This search aims to identify, among 14 films with (010) faces, one whose electron affinity equals 3.81 eV within 0.09 eV. The electron affinity of each candidate is computed individually with PBE0@PBE in GPAW. All calculations used structures that had previously been relaxed with r2SCAN. The table below lists the band gap of each candidate, as obtained in earlier calculations.

```
candidate         crystal structure    film  band gap (eV)
Zn2BeSeS2(010)                 Imm2   5.6 Å            4.0
Cd4PbS5(010)                   C2/m   7.8 Å            2.3
HgP4(010)                    P2_1/c  15.6 Å            1.7
AlGaIn2P4(010)                   Cm   4.0 Å            3.4
Sr3P4(010)                     Fdd2   8.6 Å            2.4
Ga3AlN4(010)                     Cm   6.3 Å            4.0
Al3As2P(010)                   Imm2  17.9 Å            2.3
Lu2Se3(010)                    Immm   5.5 Å            3.6
CsBaI3(010)                    Pnma   5.2 Å            5.8
BiSI(010)                      Pnma   8.4 Å            3.7
CaCd2C3N6(010)                 C2/m  16.0 Å            4.4
AlIn2AsP2(010)                   Cm   4.1 Å            3.3
Mg3SnPb2Se6(010)               C2/m  18.5 Å            1.5
KClO3(010)                   P2_1/m  11.2 Å            7.6
```

The choice of the next candidate is guided by earlier results for films with (010) faces, in which a larger band gap is mostly accompanied by a smaller electron affinity. The first candidate is Sr3P4(010), with a calculated electron affinity of 1.51 eV. Because the result lies below the target, the choice falls on a crystal with a smaller band gap, namely HgP4(010) (1.7 eV). The calculated value is 3.86 eV. With this result inside the tolerance, the search identifies this crystal as the one sought.